# The band gap of crystals of four elements: a targeted search

Which of 14 crystals of four elements has a band gap of 5.0 eV, within 0.2 eV? We answer this by calculating one candidate at a time with GLLB-SC in GPAW. The calculations used structures that had first been relaxed with PBEsol.

The following table gives the known mean atomic mass of the candidates.

| candidate | structure | mean atomic mass (u) |
|---|---|---|
| BaCaTi2O6 | Fm-3m | 36.91 |
| Ca6AsPN2 | P4/mmm | 37.44 |
| RbKSn2O3 | R-3m | 58.57 |
| Ca6SbPN2 | P4/mmm | 42.12 |
| BaCaTi2O6 | P4/mmm | 36.91 |
| Zn2BeHgTe4 | P-4m2 | 106.35 |
| ZnCdSeS | R3m | 72.21 |
| BaSr3Si4N8 | Cm | 39.04 |
| MgTiGeO5 | Amm2 | 28.10 |
| CsPbIBr2 | P4/mmm | 125.36 |
| Zn3CdHgTe5 | Cm | 114.71 |
| Cd4Hg2SeS5 | P3m1 | 90.84 |
| Sn2P2IBr | Cm | 84.36 |
| Cd5HgTeSe5 | Cm | 107.09 |

For crystals of four elements, earlier results indicate that the band gap is mostly smaller when the mean atomic mass is higher. The next candidate is chosen with this in mind.

We begin with Ca6AsPN2. Result: 2.3 eV. The result is below the target. We therefore choose a candidate with a lower mean atomic mass, namely BaCaTi2O6 (Fm-3m) (36.91 u), and obtain 3.9 eV. Too low. The next candidate should have a lower mean atomic mass, so we take MgTiGeO5, whose mean atomic mass is 28.10 u. Result: 4.9 eV. This crystal is therefore the one we were looking for, and the search ends after three runs.